### Search over biaxial strain in the (001) plane for a given longitudinal speed of sound in AlP (zinc blende)

At which biaxial strain in the (001) plane does the longitudinal speed of sound of AlP (zinc blende) reach 7.867 km/s, within 0.010 km/s? This is answered with PBEsol calculations in Quantum ESPRESSO. Calculations can be carried out only at the following settings: -1.2, 0, +1.2 and +2.4 %.

The search starts at 0 %, which gives 7.933 km/s. The result lies above the target, but one run cannot tell which way to move. At +1.2 %, the second run gives 7.863 km/s.

The search is complete, since this value is within the tolerance. Between the runs, interpolation puts the point of exactly 7.867 km/s at about +1.13 %.